This entry seeks the strain along [110] under uniaxial stress at which LaAlO3 (cubic perovskite) has a volume per atom of 11.02 Å³. A deviation of 0.01 Å³ is accepted. The runs use PET-OMAD-S in UPET 0.3.1. Only the settings -2, -1, 0, +1 and +2 % are available for runs.

At +1 % the result is 10.99 Å³. It is known that stretching a crystal usually gives it more volume. The value reached so far is too low. The next run therefore uses +2 %. Its result is 11.06 Å³. Between +1 % and +2 % there is no further setting. Their results enclose the target of 11.02 Å³. Each misses the tolerance. The best available result is 10.99 Å³, from +1 %. Interpolating linearly gives about +1.4 % for the target.